The aim is to find, among 13 tantalum vacancies, a crystal with a defect formation energy of 1.093 eV within 0.200 eV. Candidates are calculated one after another with LDA in VASP.

The outward shift of the neighbours of each candidate is known from earlier calculations and is listed below.

```
candidate  crystal structure                                      defect  mean outward shift of neighbours (Å)
TaCo3CuW                 R3m                Ta vacancy, cell of 23 atoms                                −0.024
TaNb2N3                P-6m2                Ta vacancy, cell of 23 atoms                                 0.086
Ta2NbN3                  P-6  Ta vacancy (6-fold site), cell of 35 atoms                                 0.070
TaNbC                   P2/m                Ta vacancy, cell of 23 atoms                                 0.072
HfTaC2                  R-3m                Ta vacancy, cell of 27 atoms                                 0.094
TaNbN2                 P-6m2                Ta vacancy, cell of 35 atoms                                 0.111
YScTa2O8                  P2  Ta vacancy (site 2 of 2), cell of 23 atoms                                 0.322
TiTaAl4                 Amm2                Ta vacancy, cell of 35 atoms                                −0.033
Ta5Si3                I4/mcm  Ta vacancy (4-fold site), cell of 31 atoms                                −0.208
TaNbRu6               P4/mmm                Ta vacancy, cell of 31 atoms                                −0.083
HfTaCN                   R3m                Ta vacancy, cell of 27 atoms                                 0.078
ZrTaC2                  R-3m                Ta vacancy, cell of 27 atoms                                 0.107
Ta3Sn                  Pm-3n                Ta vacancy, cell of 31 atoms                                 0.011
```

Earlier results indicate that, for tantalum vacancies, the defect formation energy is mostly higher where the outward shift of the neighbours is larger. The choice of candidates follows this pattern.

1. The first candidate is the Ta vacancy in TaNbN2, and its defect formation energy comes out as 3.857 eV.
2. Since the value is too high, we turn to the Ta vacancy in Ta3Sn, with a smaller outward shift of the neighbours of 0.011 Å. The result is 2.042 eV.
3. A linear estimate from the last two results places the target near an outward shift of the neighbours of −0.041 Å. The closest remaining candidate is the Ta vacancy in TiTaAl4 (−0.033 Å), which yields 1.108 eV.

This is the crystal that was sought, and no further candidates need to be checked.